## Target formation energy among crystals that contain tantalum

Among 15 crystals that contain tantalum, we look for one with a formation energy of -0.876 eV/atom within 0.100 eV/atom. The formation energy is calculated for one candidate at a time with WC in SIESTA 5.4.2. For each candidate, the mean nearest-neighbour distance has been calculated before. These values are summarised in the table that follows.

\begin{tabular}{lr}
\hline
candidate & mean nearest-neighbour distance (Å) \\
\hline
Hf2TaC (Imm2) & 2.2897 \\
TaNbP2 (Cm) & 2.5205 \\
TiTaSi4 (P2\_1/m) & 2.5058 \\
LiTaO3 (R3c) & 1.9429 \\
TaMo2N3 (P-62m) & 2.1861 \\
TaWTe3Se (Pm) & 2.7222 \\
TaW2N3 (P-62m) & 2.1992 \\
TaNbAl6 (Cmmm) & 2.7089 \\
TaAlRhRu (P4mm) & 2.6199 \\
TaO2 (I4\_1/amd) & 2.0021 \\
Li2TaNbO6 (R3) & 1.9360 \\
TaNb (CsCl type) & 2.8452 \\
TaAlO4 (Pbcn) & 1.8941 \\
TaNbAg2O6 (R-3) & 2.0700 \\
TaW2N3 (P-6m2) & 2.1970 \\
\hline
\end{tabular}

Earlier results for crystals that contain tantalum show that those with a larger mean nearest-neighbour distance mostly have a higher formation energy. This guides the choice among the candidates. For TiTaSi4, the first candidate, the formation energy is -0.499 eV/atom. The result is above the target. A smaller mean nearest-neighbour distance is chosen next: Hf2TaC, with 2.2897 Å, which gives -0.149 eV/atom. The rule of thumb fails for Hf2TaC, whose result moved away from the target. The mean nearest-neighbour distance does not account for everything. Since the value is too high, TaNbAg2O6 is taken next for its smaller mean nearest-neighbour distance of 2.0700 Å. The result is -2.048 eV/atom. The last two results, joined by a straight line, point to a mean nearest-neighbour distance of about 2.2056 Å. TaW2N3 (P-62m) is nearest among those left (2.1992 Å) and gives -0.845 eV/atom. The crystal therefore meets the target. No further candidates were examined.